We look for the biaxial strain in the (001) plane at which the volume per atom of LaMnZn2 (P4/mmm) equals 18.09 Å³, allowing a tolerance of 0.02 Å³. The answer comes from calculations with PBEsol in VASP. Calculations are available only at the following settings: -2.25, -1.5, -0.75 and 0 %.

The first run, at 0 %, gives 18.37 Å³. Because stretching a crystal usually gives it more volume, a result that is too high tells us which side to search on. The next run uses −1.5 % and gives 18.10 Å³. This is within the tolerance, so the search ends here.